### SiGe7 (Cm): biaxial strain in the (010) plane required for a given density

For SiGe7 (Cm), the density is to be brought to 4.862 g/cm³, within 0.020 g/cm³, by choice of biaxial strain in the (010) plane. Each run is a calculation with r2SCAN in GPAW. The calculations are restricted to the settings -2, -1, 0, +1 and +2 %.

The first run, at +2 %, gives 4.788 g/cm³.

The value so far is too low. Since stretching a crystal usually lowers its density, the next run uses +1 %. It gives 4.867 g/cm³. With 4.867 g/cm³ at +1 %, the condition is fulfilled after two runs.